Picking a crystal by its ionisation energy among films that contain silicon

We are looking among 10 films that contain silicon for one with an ionisation energy of 4.65 eV, give or take 0.08 eV. Each candidate is calculated separately with LDA in VASP. Before these calculations, the structures had been relaxed with PBEsol.

Earlier calculations provide the band gap for every candidate, listed in the following table.

| candidate | crystal structure | film | band gap (eV) |
|---|---|---|---|
| Si3Ge2(001) | C2/m | 10.6 Å, H-capped | 1.151 |
| Si5Ge(100) | Imm2 | 5.8 Å, H-capped | 1.357 |
| ThSiO4(110) | – | 13 Å, O at the surface | 4.218 |
| Si3SeO5(110) | – | 11 Å, Se at the surface | 2.378 |
| Si2GeN4(010) | P2_1/m | 7.4 Å | 1.024 |
| SiGe(001) | Pmma | 16.6 Å, H-capped | 0.698 |
| CsRbSiI5Br(010) | Imm2 | 15.9 Å | 0.228 |
| CaMgSi(001) | Pnma | 4.1 Å | 0.428 |
| SiSnC2(11-20) | R3m | 10.0 Å | 0.381 |
| TiSiO4(100) | Pmn2_1 | 8.4 Å | 2.167 |

Earlier results for films that contain silicon show that those with a larger band gap mostly have a higher ionisation energy. We use this to choose the next candidate.

First up is Si3Ge2(001), which gives 5.00 eV.

Too high. We move to a smaller band gap and take SiGe(001), with 0.698 eV, which gives 4.70 eV.

So this crystal is the one we were looking for.